## Tuning the density of Ge (P6_3/mmc) by biaxial strain in the (11-20) plane

The question is at which biaxial strain in the (11-20) plane the density of Ge (P6_3/mmc) reaches 5.02 g/cm³, within 0.02 g/cm³. Calculations with HSE06 in VASP answer it. Runs are available only at 0, +1.5, +3 and +4.5 %.

The first setting is 0 %. It gives 5.27 g/cm³. The last result was too high. The next setting was chosen on the side indicated by a known effect. That effect is that stretching a crystal usually lowers its density. With +3 %, the value is 5.01 g/cm³. The target is met at +3 %, with 5.01 g/cm³. An exact value of 5.02 g/cm³ would lie at about +2.88 %, by interpolation between the runs.